## Adjustment of biaxial strain in the (0001) plane to meet an in-plane stress specification for Al5Co2 (P6_3/mmc)

The task is to locate the biaxial strain in the (0001) plane at which Al5Co2 (P6_3/mmc) reaches an in-plane stress of 7.50 GPa, with a tolerance of 0.90 GPa. Calculations were done with PBEsol in Quantum ESPRESSO. Runs are available only at -3, -1.5, +1.5 and +3 %.

Starting at -1.5 % yields -4.60 GPa. So far the value is too low, and more stretching needs more tensile stress. On that basis +1.5 % is next. Outcome: 4.28 GPa. On a linear estimate the target lies at about +2.6 %. Running at the nearest available setting, +3 %, yields 8.11 GPa. The result meets the target (7.50 GPa) within tolerance. Search complete.